This search uses PBEsol in the unnamed plane-wave code to find out at which thickness of a film with (0001) faces the minimum direct gap of In2O3 (R-3c) comes to 1.24 eV, within 0.02 eV. The available settings are limited to 7.3, 9.7, 12.1 and 14.5 Å.

The search opens with a run at 9.7 Å. The result is 1.45 eV.

The value is too high so far. One run is not enough to tell which direction helps, so we try 7.3 Å next, which gives 1.64 eV.

The last step went the wrong way, so the next run is at 12.1 Å, on the other side. It gives 1.29 eV.

Right direction, but still short of the target. The next run is further along, at 14.5 Å, and gives 1.24 eV.

This result is within tolerance, and the search is done.